Adjusting share of Zn replaced by Rh to reach a specified lattice parameter a in ZnS (zinc blende)

The aim is to find the share of Zn replaced by Rh at which ZnS (zinc blende) has a lattice parameter a of 5.3939 Å, within 0.0008 Å. Each run is an r2SCAN calculation in the unnamed plane-wave code. Runs are possible at 0, 3.7, 6.25 and 12.5 % only.

The first run, at 6.25 %, gives 5.3958 Å. The value is too high, and a single point gives no direction. A second run at 12.5 % gives 5.4051 Å. That moved away from the target. The next run is on the other side, at 3.7 %, and gives 5.3935 Å. That meets the target of 5.3939 Å. Search complete.